Among 14 crystals that contain mercury, one with a density of 6.4 g/cm³, to within 0.1 g/cm³, is sought. Each candidate is calculated in turn with MS2 in VASP 6.6.1.

The table lists the known mean atomic mass of every candidate.

```
candidate    structure  mean atomic mass (u)
Li2MgHg        Heusler                    60
Hg5Te2Se2S        Imm2                   145
Mg2CdHgSeS3       Amm2                    67
Hg2Pt           P4/mmm                   199
MgHgTeSe          Pmm2                   108
MgHgSe2         P6_3mc                    96
Hg2SeS           P-4m2                   128
MgHgSe2          P-4m2                    96
Cd3Hg2S5         I-4m2                    90
CdHgSeS           Pmm2                   106
Hg3Te2Se         I-4m2                   156
HgPbSe2          P-4m2                   141
HgPb3Te4         Pm-3m                   167
NaNdMgHg         F-43m                    98
```

Earlier results for crystals that contain mercury show that those with a higher mean atomic mass mostly have a higher density. This trend guided the choice of candidates.

The search starts with Cd3Hg2S5, which gives 5.8 g/cm³. The target lies above this value, so NaNdMgHg, at a higher mean atomic mass of 98 u, is calculated next: 6.1 g/cm³. The result falls short of the target. CdHgSeS, whose mean atomic mass is higher at 106 u, follows and gives 6.4 g/cm³. The search ends with this crystal, which meets the target of 6.4 g/cm³ after three runs.